Which of these 14 crystals of three elements has a maximum zone-centre phonon frequency without LO shift of 129.03 cm⁻¹, to within 30.00 cm⁻¹? To find out, we calculate the maximum zone-centre phonon frequency without LO shift for one candidate at a time, using PET-OMat-S in UPET 0.3.1.

The table below lists the mean atomic mass of each candidate, which is already known:

```
candidate,mean atomic mass (u)
BaCaSi4 (P-3m1),48.3
CaCu4Sb12 (Im-3),103.3
YIn2N3 (P-3m1),60.1
In4Se3S (Pm-3m),91.0
Hf3VN4 (Pm-3m),80.3
Ni3Pt2Ru3 (P4mm),108.7
MgGeN2 (R3m),31.2
CrNiTe2 (R3m),91.5
MnCuB8 (C2/m),20.5
LiFeF4 (Cmmm),23.1
Al5Co4Au (Cm),56.8
NiPdGe2 (Pmm2),77.6
Cd5HgS6 (P3m1),79.6
ZnIn3Pt2 (R3m),133.3
```

When we choose among the candidates, a pattern from earlier results helps. In crystals of three elements, those with a higher mean atomic mass mostly have a lower maximum zone-centre phonon frequency without LO shift.

We start with CrNiTe2, whose maximum zone-centre phonon frequency without LO shift comes out as 230.68 cm⁻¹. Since the value exceeds the target, the next candidate should have a higher mean atomic mass. The calculation for Ni3Pt2Ru3, whose mean atomic mass is 108.7 u, gives 231.95 cm⁻¹. The result for Ni3Pt2Ru3 does not follow the rule of thumb and moves away from the target. So we should not rely on the mean atomic mass alone. The search continues. To bring the value down, a crystal with a higher mean atomic mass is needed. ZnIn3Pt2, with a mean atomic mass of 133.3 u, gives 155.09 cm⁻¹. This falls within the tolerance, so the search is complete after three runs, and this crystal is our answer.